The question here is at which strain along [010] under uniaxial stress the volume per atom of HfSi2N4 (Pm) reaches 11.70 Å³, within 0.01 Å³. We answer it with LDA calculations in VASP 6.6.1. The available settings are -3, -2, -1 and 0 %, and no others can be run.

Our first run is at 0 %, with a result of 11.84 Å³. We know that stretching a crystal usually gives it more volume. With the current value too high, that points toward −2 %, which comes out at 11.70 Å³. The target of 11.70 Å³ is met within the tolerance, and the search ends here.